**Selecting one of the films with (001) faces by its ionisation energy**

Which of 12 films with (001) faces has an ionisation energy of 6.24 eV, within 0.20 eV? Candidates are calculated one at a time with HSE06 in VASP. Structure relaxation had been done separately with r2SCAN. Earlier calculations provide the band gap for every candidate. The following table collects these values.

```
candidate         crystal structure    film  band gap (eV)
ZrO2(001)                  P4_2/mnm   8.1 Å            4.6
PbO2(001)                    rutile   3.4 Å            2.5
KTcO4(001)                   I4_1/a   9.4 Å            4.8
Ta2CoO6(001)               P4_2/mnm   9.0 Å            3.5
NaIO4(001)                   I4_1/a   8.8 Å            4.2
ThGeO4(001)                  I4_1/a   5.7 Å            5.4
PbS(001)                  rock salt  14.9 Å            1.4
GaInS3(001)                    C2/m  14.0 Å            0.8
Cu2S(001)                  P4_32_12  10.4 Å            2.2
In2AsP(001)                   P2_13  11.1 Å            1.1
Rb2CuBr2Cl2(001)               Cmce  10.7 Å            2.2
GaAs(001)                      Pa-3   6.9 Å            2.0
```

We rely on a trend found in earlier results for films with (001) faces. A larger band gap there mostly comes with a higher ionisation energy. This trend informs which candidate to try.

Starting with KTcO4(001), the result is 8.76 eV. Too high a result calls for a smaller band gap. The candidate PbO2(001), at 2.5 eV, gives 9.10 eV. The value for PbO2(001) went the wrong way. This shows that the band gap is not the only factor. Since the value is too high, GaInS3(001) is taken next for its smaller band gap of 0.8 eV. The result is 6.23 eV. The result agrees with the target of 6.24 eV within the tolerance. This crystal is the one looked for.